To find the share of Cl replaced by Br at which the lattice parameter a of AgCl (rock salt) is 5.84 Å, within 0.01 Å, I ran a series of calculations with GFN1-xTB in tblite 0.8.0. The settings open to us are 0, 25, 50, 75 and 100 %, and no other values can be run.

My starting point was 0 %, and the result there was 5.58 Å. Since the starting run sat at the extreme end of the range and its result was already too low, the search could only move the other way. I tried 50 % next and got 5.73 Å. A linear estimate from the last two runs gives roughly 87 %, and since 75 % is the nearest available setting, I ran that and obtained 5.80 Å. From a linear estimate based on the last two runs, the target should lie near 89 %, so I went to the nearest available setting, 100 %, and got 5.86 Å. No setting reached the target in the end. 75 % and 100 % are neighbours among the available settings, and 5.84 Å lies between their results, yet neither result falls within the tolerance. The closer of the two is 100 %, with 5.86 Å, and a straight line between them reaches the target at about 92 %.

For reference, the table below lists every run from above in the order it was done.

```
share replaced (%)  a (Å)
0                    5.58
50                   5.73
75                   5.80
100                  5.86
```